We look for the biaxial strain in the (001) plane that brings the density of InBSbAs (Pmm2) to 6.062 g/cm³, allowing a deviation of 0.004 g/cm³. Each run uses PBEsol in GPAW 26.7.0. We are restricted to runs at -1, -0.5, 0, +0.5 and +1 %.

We start at +1 %. The result is 5.983 g/cm³. The value so far is too low. Since stretching a crystal usually lowers its density, the next setting to try is 0 %, which gives 6.006 g/cm³. The last step went the right way but not far enough, so the next run is at −1 %, further on. It gives 6.064 g/cm³. Since this value lies within the tolerance, no further run is needed.